Calculations with PBE, run in Quantum ESPRESSO 7.5, are used to locate the thickness of a film with (100) faces at which the band gap of WO3 (P4/ncc) comes to 2.74 eV, with a tolerance of 0.08 eV. Calculations are available at 5.3, 8, 10.7 and 13.4 Å and at no other settings.

Starting at 10.7 Å gives a value of 1.45 eV. Because one result cannot indicate the direction, and this one lies below the target, a second point at 13.4 Å is calculated. It comes out at 1.06 eV.

Because that step led away from the target, the next run goes to the other side, at 8 Å. It gives 1.87 eV. The change was right in direction but too small. A run at 5.3 Å, further along, yields 2.69 eV. This lies within the tolerance of the target, and the search ends after four runs.